For SrTiO3 (cubic perovskite), the minimum direct gap is to be brought to 2.132 eV, within 0.007 eV, by choice of biaxial strain in the (001) plane. Each run is a calculation with PBEsol in Quantum ESPRESSO. Only the following settings are available for calculation: 0, +1, +2 and +3 %.

The search begins at 0 %, where the value is 2.220 eV. The first run lies at a limit of the range, and its result is too high. Only one direction is left. The run at +1 % gives 2.175 eV.

The linear estimate from the last two runs is about +2.0 %. The next run is at the nearest setting, +2 %, and gives 2.132 eV. This meets the target 2.132 eV within the tolerance. The search ends, having taken three runs.